Among 11 crystals of four elements, one with a Young's modulus of 82.9 GPa (tolerance 6.0 GPa) is sought. Candidates are calculated one after the other with SevenNet-0+D3(BJ) in SevenNet.

The following table lists the formation energy of each candidate, taken from earlier calculations.

| candidate | formation energy (eV/atom) |
|---|---|
| KNa4AgSb2 (R-3m) | -0.40 |
| Sc4ZrTi2O12 (R-3) | -3.41 |
| Li6LaYAs4 (P2/m) | -1.07 |
| ScGa2InO6 (Cm) | -2.22 |
| La2SiGeO7 (Cm) | -2.98 |
| ZnAlAsSe (R3m) | -0.55 |
| In2SiGeO7 (Imma) | -2.01 |
| MgCdH4O4 (C2/m) | -1.47 |
| La2AlGaO6 (R-3) | -3.14 |
| ZrSiN2O (Cc) | -1.81 |
| MgZnCd2O4 (P3m1) | -1.53 |

In earlier results for crystals of four elements, crystals with a higher formation energy were mostly found to have a lower Young's modulus. This is taken into account when selecting the next candidate.

The search begins with In2SiGeO7. Its calculated Young's modulus is 217.9 GPa. This is too high, so a crystal with a higher formation energy is next: KNa4AgSb2, whose formation energy is -0.40 eV/atom. It gives 14.6 GPa. A straight line through the last two results places the target at a formation energy of about -0.94 eV/atom. The closest remaining candidate is Li6LaYAs4 (-1.07 eV/atom), which gives 86.0 GPa. This crystal therefore meets the requirement, which completes the search.